This problem asks for the biaxial strain in the (0001) plane that brings the mean nearest-neighbour distance of WMoTeSe3 (P3m1) to 2.5613 Å, within 0.0010 Å. Each run is a PBE+D3(BJ) calculation in GPAW. A run may be performed at each of the settings -1, 0, +1 and +2 %, but at no other setting.

A first run is made at +1 %. It gives 2.5701 Å. The current value is too high. It is known that stretching a crystal usually moves its atoms apart, so the search continues with −1 %, which yields 2.5577 Å. Taking the last two runs and assuming a straight line, the target is expected near −0.4 %. The nearest possible setting is 0 %, and it gives 2.5637 Å. Neither −1 % nor 0 % gives a result within the tolerance, although the target of 2.5613 Å lies between them and they are neighbours among the available settings. The nearer one is 0 %, with 2.5637 Å. By linear interpolation, the target would be reached at about −0.4 %.

The following table records each of the runs described above, in the order in which they were made.

```
strain (%)  mean nearest-neighbour distance (Å)
1                                        2.5701
−1                                       2.5577
0                                        2.5637
```